Among 14 crystals of three elements, which has a minimum direct gap of 4.38 eV, within 0.20 eV? We calculate the minimum direct gap for one candidate after another with DD-RSH-CAM in the unnamed plane-wave code. Before the calculations, each structure was relaxed using r2SCAN. The candidates and their known mean atomic masses:

```
candidate         structure  mean atomic mass (u)
KTaO3      cubic perovskite                  53.6
ZnGeP2                I-42d                  50.0
MgGeO3                 Cmcm                  29.0
NbAlO4                 C2/m                  30.6
Al2TeSe4               I4/m                  71.1
Al2Ga3Sb5              Imm2                  87.2
TeSeO6                  R-3                  37.8
WTeO6                   R-3                  50.9
Al2Ga3N5               Imm2                  33.3
NbGaCl6                 R-3                  46.9
ZrZnN2                 P3m1                  46.2
Sc2Ge2O7               C2/m                  31.6
ZrCdN2                 P3m1                  57.9
Ti3SnO8                Immm                  32.5
```

Earlier results for crystals of three elements show that those with a higher mean atomic mass mostly have a smaller minimum direct gap. This guides the choice of the next candidate. The first run concerns MgGeO3 and gives 6.50 eV. This result is too high. A crystal with a higher mean atomic mass is tried next. That is NbGaCl6, with a mean atomic mass of 46.9 u. It gives 2.54 eV. The line through the two most recent results reaches the target near a mean atomic mass of 38.6 u. We take TeSeO6 (37.8 u) and obtain 3.62 eV. From the last two results, a linear estimate gives a mean atomic mass of roughly 31.4 u. Among the candidates left, Sc2Ge2O7 is nearest with 31.6 u. The result is 8.14 eV. A straight line through the last two results puts the target at a mean atomic mass of about 36.8 u. Of the remaining candidates, Al2Ga3N5 comes nearest (33.3 u). It gives 4.43 eV. The condition is satisfied, and the search is complete after five runs.